## Finding a wanted band gap within crystals that contain silver

Among 8 crystals that contain silver, one with a band gap of 0.369 eV, within 0.060 eV, was sought. Candidates were calculated one after another with LDA in VASP. The crystal structures had been relaxed with HSE06 before these calculations.

Known values of the mean atomic mass for the candidates were as follows.

```
candidate	structure	mean atomic mass (u)
Mg2AlAgS4	I-42m	39.0
Ag2SnTe2Se	Cmc2_1	111.4
LaGa2Ag3O6	C2/m	58.2
Ag2MoO4	spinel	53.7
Al3AgP2Te2	P-4m2	63.2
Ag2SiSe3	Cmc2_1	80.1
Al3AgAsPTe2	I2_12_12_1	68.7
Ag3AsS4	Pmn2_1	65.8
```

The search drew on earlier results for crystals that contain silver, in which a higher mean atomic mass mostly coincided with a smaller band gap.

Candidate 1, Ag2SnTe2Se, gave a band gap of 0.000 eV.

The result lay below the target. The next candidate, Ag2SiSe3, had a lower mean atomic mass (80.1 u) and gave 0.394 eV.

It matched 0.369 eV within the tolerance, which identified it as the crystal looked for. The search took two runs.